Finding the biaxial strain in the (11-20) plane that gives GaAlN2 (P3m1) a chosen minimum direct gap

At which biaxial strain in the (11-20) plane does the minimum direct gap of GaAlN2 (P3m1) come to 4.597 eV, within 0.010 eV? Calculations with PBE0@PBE in GPAW 26.7.0 answer this. Each crystal structure had first been relaxed with PBE, and these calculations build on that. Runs are available only at the following settings: -2.4, -1.6, -0.8 and 0 %.

A first run at 0 % yields 4.554 eV.

The search started at one end of the range of settings. That first value was too low, so the search has to head the other way. Trying -0.8 % gives 4.629 eV. Here the search runs out of settings. The result for -0.8 % and the result for 0 % sit on either side of 4.597 eV, but neither is within the tolerance. Of the two, -0.8 % comes closest with 4.629 eV. Joining the two results with a straight line reaches 4.597 eV near -0.46 %.